**Screening crystals that contain titanium for a given effective hole mass**

We search 9 crystals that contain titanium for an effective hole mass of 0.634 mₑ, within 0.060 mₑ, calculating one candidate at a time with optB88-vdW in CP2K 2026.2. Known from earlier work, the band gap of each candidate is shown below.

```
candidate       structure  band gap (eV)
PbTiO3               I4/m            2.4
BaSrTi2O6            P4mm            1.8
Ti3Br4Cl2F6          C2/m            0.6
TiPdGe       half-Heusler            0.7
Ti3GeO8              P2/m            1.5
HfTiS4              P-3m1            0.3
TiSi2O6              C222            4.1
Ti2CO2              I-4m2            1.0
ZrHfTi2S8            P2/m            0.3
```

For crystals that contain titanium, previous calculations show a trend: the band gap and the effective hole mass mostly rise together. A larger band gap therefore suggests a larger effective hole mass.

The first candidate is Ti3Br4Cl2F6, with an effective hole mass of 1.420 mₑ. This is too high, so a crystal with a smaller band gap is next: HfTiS4, with 0.3 eV. It gives 0.645 mₑ. The search stops here, since this crystal meets the requirement. It took two runs.